The search ran over 15 crystals of three elements, looking for a transverse speed of sound of 5.7 km/s within 0.1 km/s. Candidates were calculated one after another with SevenNet-l3i5 in SevenNet. We already had the mean atomic mass for each candidate, as the table below shows.

```
candidate         mean atomic mass (u)
InNi2Bi (Pmn2_1)                   110
AlRe2B2 (Cmmm)                      84
WMoO6 (P2_1)                        47
Sc5Al2N7 (C2/m)                     27
Al2Cu2Ag (R3m)                      58
FeNi2Pt (R-3m)                      92
Si7Ge3Pb2 (Cm)                      69
MgZn3Se4 (P3m1)                     67
Al2CoAg (P4/mmm)                    55
La4Se3N2 (Pnnm)                     91
Mg3Zn4O7 (R3m)                      32
Ga3In2As5 (C2)                      81
CoNi2Pt (P2/m)                      93
CoNi6Pd (P4/mmm)                    65
MnCdTe2 (I-42d)                    106
```

Earlier results for crystals of three elements showed that those with a higher mean atomic mass mostly had a lower transverse speed of sound. We used that to guide the choice.

We started with La4Se3N2, which gave 2.2 km/s. That was too low, so the next crystal had a lower mean atomic mass. It was Sc5Al2N7, with 27 u, and it gave 5.7 km/s. That matched the target of 5.7 km/s, and the search ended after two runs.